The goal is a mean nearest-neighbour distance of 1.802 Å for HfWSi2O8 (Imm2), with a tolerance of 0.001 Å. We vary the biaxial strain in the (001) plane and calculate each case with r2SCAN in VASP. Runs can only be made at -1, 0, +1 and +2 %.

The first run, at -1 %, gives 1.793 Å.

Here the result is too low. Since stretching a crystal usually moves its atoms apart, we can tell where to look rather than guess. The next run uses 0 %, and it yields 1.797 Å.

A linear estimate from the last two runs puts the target at about +1.3 %. The closest setting we can use is +1 %, and it gives 1.802 Å.

That value is near enough to the target, so we stop after three runs.